## Which of the crystals that contain scandium has the wanted density

The task is to find, among 17 crystals that contain scandium, a crystal whose density is 3.83 g/cm³ within 0.10 g/cm³. Calculations with PET-OMAD-S+D3(BJ) in UPET treat one candidate after another. The mean atomic mass of each candidate is already known and listed below.

| candidate | structure | mean atomic mass (u) |
|---|---|---|
| Y2ScGaN4 | Cm | 43.56 |
| Sc5GaIn2N8 | Cm | 39.76 |
| Sc4ZnCdO8 | F-43m | 34.69 |
| Y3ScAl6In2N12 | P31m | 36.30 |
| YSc2AlN4 | I4/mmm | 32.73 |
| Y2ScInN4 | P2/m | 49.20 |
| YSc2N3 | C2/m | 36.81 |
| Y2Sc4AlN7 | I4mm | 34.48 |
| YSc6N7 | R-3m | 32.62 |
| ScGa2In3N6 | C2/m | 51.08 |
| ScGaN2 | Pmn2_1 | 35.67 |
| ScAlN2 | P3m1 | 24.99 |
| ScAl4GaN6 | Cm | 25.55 |
| Sc2Al3BN6 | Cm | 22.14 |
| Li2ScRhO4 | P-3m1 | 28.22 |
| ScInN2 | P4/mmm | 46.95 |
| YScGaN3 | Imm2 | 40.93 |

The choice of candidate follows a pattern seen earlier for crystals that contain scandium. Where the mean atomic mass is higher, the density is mostly higher as well. The first candidate is Y2ScInN4, with a density of 6.41 g/cm³. The last value is too high. A lower mean atomic mass points to YSc6N7, at 32.62 u, which gives 4.80 g/cm³. The last two results, joined by a straight line, reach the target at a mean atomic mass of about 22.63 u. Next comes Sc2Al3BN6, the closest left at 22.14 u, which gives 3.51 g/cm³. Based on a straight line through the last two values, the target lies at a mean atomic mass of approximately 24.74 u. The closest candidate not yet calculated is ScAlN2, at 24.99 u, and its result is 3.46 g/cm³. The result for ScAlN2 moved away from the target, against the rule of thumb. So the mean atomic mass is not all that counts, and the search continues. Since the value falls short of the target, Li2ScRhO4 follows, with a higher mean atomic mass of 28.22 u. It yields 4.00 g/cm³. A straight line through the last two results puts the target at a mean atomic mass of about 27.20 u. Of the remaining candidates, ScAl4GaN6 comes nearest, with 25.55 u, and it gives 3.86 g/cm³. This result lies within the tolerance, which identifies the crystal being searched for.